Target: a lattice parameter c of 6.464 Å for ZrHf3N4 (Pmmm), within 0.001 Å. Setting varied: share of N replaced by C. Method: MACE-MPA-0 in MACE. Values are available at 0, 6.25, 12.5 and 25 %. Other settings have no entries.

The search begins at 0 %, with a result of 6.449 Å. At the end setting of the first run, the value was too low. So the search can only move one way. 12.5 % comes next, with a result of 6.464 Å. That is within the tolerance. In total the search took two runs.